### Hf3Si3N8 (R3): setting the lattice parameter c by share of Hf replaced by Zr

Goal: find the share of Hf replaced by Zr at which Hf3Si3N8 (R3) has a lattice parameter c of 6.6827 Å within 0.0008 Å, using PBEsol calculations in Quantum ESPRESSO. Sampling is restricted to 0, 33.3, 66.7 and 100 %, with nothing in between.

With 100 % as the starting point, the value is 6.6987 Å.

Too high: that was the outcome of the first run, made at the end of the available range. With the search now confined to one side, 33.3 % is tried next and gives 6.6878 Å.

From the last two results, a straight line suggests roughly 2 %. The nearest choice is 0 %, which gives 6.6822 Å.

This falls within the tolerance, so the search for 6.6827 Å ends with three runs.